Task: among 11 crystals that contain magnesium, find one with a band gap of 0.89 eV, within 0.10 eV. Method: PW91. Program: FLEUR. One candidate per run. These calculations start from structures relaxed with another method, LDA.

Known mean atomic mass of the candidates:

```
candidate	structure	mean atomic mass (u)
MgZnCu	Imma	51.08
MgCuHg	Imma	96.15
MgZnO2	P3m1	30.42
MgZnO2	R-3m	30.42
Mg3SeS2	P-3m1	36.00
MgZnO2	R3m	30.42
MgCuAg	Imma	65.24
Mg3SeS2	P3m1	36.00
MgZn2CdO4	P-4m2	41.43
MgZnO2	P-4m2	30.42
KMgSb	P4/nmm	61.72
```

Earlier results for crystals that contain magnesium show a trend. Those with a higher mean atomic mass mostly have a smaller band gap. This guides the choice of candidates.

1. MgCuHg is calculated first. The band gap is 0.00 eV.
2. The last result is too low, so the search moves to a lower mean atomic mass. MgCuAg (65.24 u) gives 0.00 eV.
3. This is too low. The next choice is MgZnCu, whose mean atomic mass is lower, at 51.08 u. It gives 0.00 eV.
4. Too low. So the next candidate has a lower mean atomic mass. This is Mg3SeS2 (P3m1), at 36.00 u. Result: 2.90 eV.
5. A straight line through the last two results puts the target at a mean atomic mass of about 46.45 u. Of the candidates left, MgZn2CdO4 comes nearest with 41.43 u, and it gives 0.82 eV.

This is the crystal we were looking for. No further candidate is needed.